We want the strain along [001] under uniaxial stress at which the density of GaNi2Bi (Pmc2_1) comes to 10.051 g/cm³, give or take 0.007 g/cm³, and we are finding it with PET-MAD-S 1.6 in UPET 0.3.1. We can carry out the calculations at -2.4, -1.2, 0, +1.2 and +2.4 %, and at no other settings.

We started at 0 % and got 10.080 g/cm³. So far the result is too high. Since stretching a crystal usually lowers its density, we moved to +2.4 % next, and that gave 10.017 g/cm³. Drawing a straight line through the last two results puts the target near +1.1 %. We ran the closest available setting, +1.2 %, and got 10.050 g/cm³. With that inside the tolerance, we can stop. The search used three runs altogether.